**Finding the biaxial strain in the (001) plane at which BaSrZr2O6 (P4/mmm) reaches a target band gap**

The question here is at which biaxial strain in the (001) plane the band gap of BaSrZr2O6 (P4/mmm) reaches 3.879 eV, within 0.005 eV, and we answer it with LAK calculations in VASP 6.6.1. The geometries used here come from an earlier relaxation with PBE. We're limited here, because the only settings available for a run are -0.75, 0, +0.75 and +1.5 %.

Beginning at 0 %, the result is 3.868 eV. Too low, but one run alone doesn't show the direction, so we try +1.5 % next and get 3.733 eV. Since the value moved away from the target, we go to the other side, at -0.75 %, and the result is 3.880 eV. This lands close enough to 3.879 eV, so we are done after three runs.